**TiO2 (I4_1/amd): the pressure required for a prescribed lattice parameter a**

For TiO2 (I4_1/amd), we searched for the pressure yielding a lattice parameter a of 3.7639 Å within 0.0010 Å, with each run calculated at the SevenNet-l3i5+D3(BJ) level in SevenNet 0.13.0. Runs can be carried out only at 0, 3, 6, 9 and 12 GPa, with no intermediate settings.

A first calculation at 0 GPa gives a value of 3.7936 Å. So far the value is too high. It is known that pressure usually shortens the lattice parameters, and the search therefore continues with 6 GPa, for which we obtain 3.7753 Å. From a straight line through the last two points, the target should lie at roughly 9.7 GPa. The run at 9 GPa, the nearest setting available, yields 3.7689 Å. A straight line through the last two runs reaches the target at about 11.3 GPa. The nearest available setting is 12 GPa, which gives 3.7642 Å. With this result inside the tolerance, the search stops, having taken four runs in total.